The question was which of 10 crystals of two elements comes to a minimum direct gap of 6.1 eV, within 0.2 eV. I calculated the minimum direct gap one candidate at a time with B3PW91 in PySCF. For the structures, I took the ones previously relaxed with PBE.

The mean atomic mass was known beforehand for all candidates, and I have listed it in the table below.

| candidate | mean atomic mass (u) |
|---|---|
| InP (zinc blende) | 72.9 |
| SiC (zinc blende) | 20.0 |
| ZrO2 (P4_2/nmc) | 41.1 |
| SrC2 (I4/mmm) | 37.2 |
| BAs (zinc blende) | 42.9 |
| ZnS (P6_3mc) | 48.7 |
| SiGe (Pmna) | 50.4 |
| SiGe (Imm2) | 50.4 |
| ZnS (zinc blende) | 48.7 |
| TlBr (CsCl type) | 142.1 |

In earlier results for crystals of two elements, the ones with a higher mean atomic mass mostly have a smaller minimum direct gap, so I picked candidates with that in mind. The first candidate was ZnS (P6_3mc), with a minimum direct gap of 3.4 eV. To bring the value up, the next candidate needed a lower mean atomic mass, so I took SrC2 (37.2 u), which gave 4.2 eV. This was too low, which called for a lower mean atomic mass. I chose SiC at 20.0 u, and the result was 6.2 eV. That makes this crystal the one being looked for, and the search stops here.